One of 13 films with (111) faces is to be found whose surface energy is 0.717 J/m², to within 0.040 J/m². EAM calculations in LAMMPS treat one candidate at a time.

From earlier calculations, the candidates have the following mean nearest-neighbour distances:

```
candidate   crystal structure    film  mean nearest-neighbour distance (Å)
PdPt3(111)         Cu3Au type   4.6 Å                                2.638
Al3Ni(111)         Cu3Au type  13.3 Å                                2.638
NiAg3(111)         Cu3Au type   6.8 Å                                2.745
Co3Cu(111)         Cu3Au type   6.1 Å                                2.495
MgAg3(111)         Cu3Au type   4.8 Å                                2.807
Al3Ag(111)         Cu3Au type   7.0 Å                                2.820
Fe3Ni(111)         Cu3Au type   4.0 Å                                2.439
Fe(111)                   bcc   7.2 Å                                2.449
AlCu3(111)         Cu3Au type   4.3 Å                                2.523
FeNi3(111)         Cu3Au type   4.1 Å                                2.474
Ag3Pt(111)         Cu3Au type   4.6 Å                                2.684
Ni(111)                   fcc  16.0 Å                                2.484
Co(111)                   fcc  14.2 Å                                2.501
```

For films with (111) faces, a larger mean nearest-neighbour distance has mostly gone with a lower surface energy in earlier results, and the choice follows this.

AlCu3(111) is calculated first and gives 1.399 J/m². The value exceeds the target, so the choice moves to a larger mean nearest-neighbour distance. Ag3Pt(111) (2.684 Å) gives 1.228 J/m². Too high, so next a crystal with a larger mean nearest-neighbour distance: MgAg3(111), at 2.807 Å. It gives 0.737 J/m². This crystal meets the target 0.717 J/m², and the search ends.